Using SIESTA 5.4.2 and LDA, we search for the share of Se replaced by Te at which Se (P3_221) reaches a lattice parameter c of 5.2492 Å within 0.0020 Å. Calculations are available only at the following settings: 0, 1.85, 3.7 and 5.56 %.

Starting at 0 %, the calculation yields 5.2350 Å. Our first choice was an extreme setting, and it produced a value that is too low. Only one side of the range is left to search. Running 3.7 % gives 5.2606 Å. The linear estimate from the last two runs is about 2.1 %. Taking the nearest setting, 1.85 %, we find 5.2500 Å. Since this result is within the tolerance of the target, no further run is needed.